Which of the crystals of space group P4/mmm that contain oxygen comes closest to the wanted minimum direct gap

Which of 8 crystals of space group P4/mmm that contain oxygen has a minimum direct gap of 2.9 eV, within 0.1 eV? The minimum direct gap is calculated with r2SCANh in the unnamed plane-wave code, one candidate at a time. Relaxation of the structures was done separately, with PBEsol, before the present calculations.

The candidates and their known mean atomic masses are listed here.

| candidate | mean atomic mass (u) |
|---|---|
| Ca2TiSnO6 | 34 |
| Sr2TiSnO6 | 44 |
| SrZrSeO2 | 58 |
| TiSnPb2O6 | 68 |
| SrZrTeO2 | 68 |
| BaCaTi2O6 | 37 |
| Mg3ZnO4 | 25 |
| Ba2TiSnO6 | 54 |

In earlier results for crystals of space group P4/mmm that contain oxygen, the mean atomic mass and the minimum direct gap mostly move in opposite directions: a higher mean atomic mass comes with a smaller minimum direct gap. The search uses this.

The search starts with Mg3ZnO4, which gives 5.2 eV. The value lies above the target. Next comes TiSnPb2O6, which has a higher mean atomic mass, namely 68 u, and gives 2.9 eV. The target was 2.9 eV. This crystal meets it within the tolerance, so the search stops here.